Search among crystals of four elements for a target formation energy

Which of 9 crystals of four elements has a formation energy of -0.4037 eV/atom, within 0.1000 eV/atom? The formation energy is calculated with PBE in CP2K 2026.2, one candidate at a time.

The mean atomic mass is already known for each candidate:

```
candidate   structure  mean atomic mass (u)
Sc2CdSnO6       P-6m2                  41.7
ScTiSO6          P312                  24.5
TaSi2Ge2C        P3m1                  65.7
GePbCO            R3m                  77.0
HfVMoSi6           P2                  54.9
MgCd2HgSe4       Pmm2                  95.7
ZrTi2MoSi4       Pmm2                  49.4
CaTi2PbO6        Pmm2                  43.9
Co2PdPtO4        C2/m                  60.4
```

Among crystals of four elements, a higher mean atomic mass has mostly gone with a higher formation energy in earlier results. The choice of the next candidate relies on this, within crystals of four elements only. A first calculation for GePbCO yields 0.3187 eV/atom. The next candidate, TaSi2Ge2C, has a lower mean atomic mass of 65.7 u and gives 0.3031 eV/atom. This is too high, so a crystal with a lower mean atomic mass is next: ZrTi2MoSi4, with 49.4 u. It gives -0.3998 eV/atom. This crystal is the one sought, and the search ends after three runs.